Which pressure gives AlCuAgPt (Pmmm) the wanted volume per atom

I looked for the pressure that brings the volume per atom of AlCuAgPt (Pmmm) to 13.532 Å³, within 0.030 Å³, using PBEsol in VASP 6.6.1 and trying one setting after another. Runs are possible only at 0, 3, 6 and 9 GPa, so that is the set of settings to choose from.

At 0 GPa, the first calculation came out at 14.181 Å³. The value so far was too high, and since pressure lowers the volume per atom, the next setting had to lie on the side that corrects this. I chose 6 GPa, which gave 13.725 Å³. A straight line through the last two runs reaches the target at about 8.5 GPa, and the nearest setting available is 9 GPa, which gave 13.524 Å³. Since this lies within the tolerance, the search was complete after three runs.